For CdZnS2 (P3m1), we vary the biaxial strain in the (10-10) plane until the density matches 4.323 g/cm³ within 0.010 g/cm³. All runs use PBE in VASP 6.6.1. The available settings are limited to -2.4, -1.2, 0, +1.2 and +2.4 %.

At -2.4 %, the first calculation yields 4.465 g/cm³. The current value is too high. Since stretching a crystal usually lowers its density, the next run uses -1.2 % and gives 4.411 g/cm³. The last two runs define a straight line that meets the target at about +0.8 %. We therefore calculate at +1.2 %, the nearest option, which gives 4.301 g/cm³. Between -1.2 % and +1.2 %, where the target lies, we try 0 % and obtain 4.356 g/cm³. The target of 4.323 g/cm³ falls between the results of the adjacent settings 0 % and +1.2 %. Both miss the tolerance, so the search finds no suitable setting. The best of the two is +1.2 %, which gives 4.301 g/cm³, and a straight line between the results meets the target at about +0.7 %.